Determination of the pressure at which YTaO4 (P-4m2) attains a specified density

This record addresses the following question: at which pressure does the density of YTaO4 (P-4m2) reach 8.294 g/cm³, within 0.020 g/cm³? The answer is determined by calculations with SevenNet-0 in SevenNet 0.13.0. Results exist for the settings 0, 2.5, 5, 7.5 and 10 GPa only. Intermediate settings were not computed.

The search begins at 0 GPa, where the result is 7.960 g/cm³. As pressure raises the density, and the value obtained so far was too low, the search continued with 5 GPa. The result was 8.196 g/cm³. From the last two points, a linear estimate puts the target at roughly 7.1 GPa. The nearest setting is 7.5 GPa, where the result is 8.306 g/cm³. This is within the tolerance, and the search ends here.

All of the runs described in this section appear in the table below, ordered as they were performed.

```
pressure (GPa),density (g/cm³)
0,7.960
5,8.196
7.5,8.306
```